The aim of this part of the work was to locate the thickness of a film with (100) faces for which the mean nearest-neighbour distance of CoPdGe (P4/nmm) equals 2.45 Å within a tolerance of 0.01 Å. The calculations were carried out with PET-OMat-S in UPET 0.3.1. Since runs are possible only at 3.6, 5.4, 7.1 and 8.9 Å, the answer is restricted to these values.

Starting at 5.4 Å, we obtain 2.42 Å. As this falls short of the target and the direction of the dependence was not yet known, we made a second run at 7.1 Å and obtained 2.41 Å. The previous step took the value further from the target, and the next calculation was therefore made at 3.6 Å, on the other side. It yields 2.45 Å. This value lies within the tolerance, so the search was complete after three runs.